For Au (fcc), the strain along [110] under uniaxial stress required for a uniaxial stress of -2.1 GPa within 0.2 GPa is located by successive EAM runs in LAMMPS. Calculations are available only at the following settings: -2.4, -1.2, +1.2 and +2.4 %.

The first setting, +1.2 %, yields 0.8 GPa.

The result so far is too high. Given that more stretching needs more tensile stress, -2.4 % is chosen next and yields -2.2 GPa.

The target of -2.1 GPa is thus reached within tolerance after two runs.

Interpolating between the calculated points, -2.1 GPa is reached at about -2.28 %.